Identifying a crystal with a prescribed band gap among crystals that contain sulfur

The goal was to identify which of 14 crystals that contain sulfur has a band gap of 2.513 eV to within 0.080 eV. For this purpose, the band gap was calculated with r2SCANh in VASP 6.6.1, one candidate after another. The geometries underlying these results were relaxed with PBE in a preceding step. Each candidate's mean atomic mass was known beforehand and is given in the table below.

| candidate | structure | mean atomic mass (u) |
|---|---|---|
| SiTeS | I2_12_12_1 | 62.58 |
| CdHg4S5 | I-4m2 | 107.51 |
| ZnCdSeS | Pmm2 | 72.21 |
| Pb2SeS | R-3m | 131.36 |
| Zn4SeS3 | Amm2 | 54.58 |
| Li2TiCu2S4 | Cm | 35.23 |
| Y4Sb2S3 | P-43m | 77.26 |
| Sc2PbS4 | Pnma | 60.76 |
| ZnCd3SeS3 | Amm2 | 72.22 |
| MgCd2Se2S | P-3m1 | 73.19 |
| Zn3Hg3Te2Se3S | P31m | 110.17 |
| Pb2SeS | C2/m | 131.36 |
| MgPb2Se2S | P-3m1 | 104.78 |
| Zn3CdSeS3 | Amm2 | 60.46 |

For crystals that contain sulfur, a higher mean atomic mass has mostly been found alongside a smaller band gap in earlier results, which informed the order in which candidates were examined.

The first candidate, MgPb2Se2S, gives a band gap of 1.311 eV. This is below the target, so we turned to a crystal with a lower mean atomic mass, namely Zn3CdSeS3 (60.46 u), which gives 2.132 eV. Going by a linear estimate through the last two results, the target lies at a mean atomic mass near 39.89 u. Among the remaining crystals, Li2TiCu2S4 is closest with 35.23 u, and it gives 2.439 eV. This candidate is accordingly the crystal in question, which brought the search to an end.